### Which of the crystals of space group Fm-3m has the wanted density?

We search 12 crystals of space group Fm-3m for a density of 3.92 g/cm³, within 0.30 g/cm³, using r2SCAN calculations in the unnamed plane-wave code, one candidate after another.

Below, the known mean atomic mass of each candidate is listed:

| candidate | mean atomic mass (u) |
|---|---|
| Ti3Al | 43 |
| InSb3 | 120 |
| BeBr2 | 56 |
| In2Pt | 142 |
| NaScTl2F6 | 59 |
| TiSi3 | 33 |
| Si3S | 29 |
| Li3Sb | 36 |
| WSe2 | 114 |
| WGe2 | 110 |
| CoSi2 | 38 |
| Ta3Si | 143 |

In earlier results for crystals of space group Fm-3m, crystals with a higher mean atomic mass mostly show a higher density. That is the rule used here to select candidates.

The search begins with Ti3Al, whose density is 4.27 g/cm³. The result is too high, so the search moves to a lower mean atomic mass. For CoSi2, with 38 u, the value is 5.09 g/cm³. Moving to CoSi2 took the value away from the target. Since mean atomic mass does not tell the whole story, the search continues. With the value above the target, TiSi3 is chosen for its lower mean atomic mass of 33 u. It yields 3.71 g/cm³. That is within the tolerance, so this crystal is the answer, found after three runs.